For Zn5Ge (R32), which biaxial strain in the (0001) plane brings the mean nearest-neighbour distance to 2.6477 Å, give or take 0.0020 Å? We find out by running PBE in GPAW. Keep in mind that the runs are limited to 0, +0.75, +1.5 and +2.25 %.

We start at +0.75 % and get 2.6356 Å. The current value is too low. From physics, stretching a crystal usually moves its atoms apart, so the search moves on to +2.25 %. The result is 2.6585 Å.

The last two runs, joined by a straight line, point to roughly +1.54 %. We take +1.5 %, the nearest option, which gives 2.6489 Å. That meets the target, so we stop after three runs.

Here are all of these runs together, in the order in which we did them.

```
strain (%)  mean nearest-neighbour distance (Å)
0.75                                     2.6356
2.25                                     2.6585
1.5                                      2.6489
```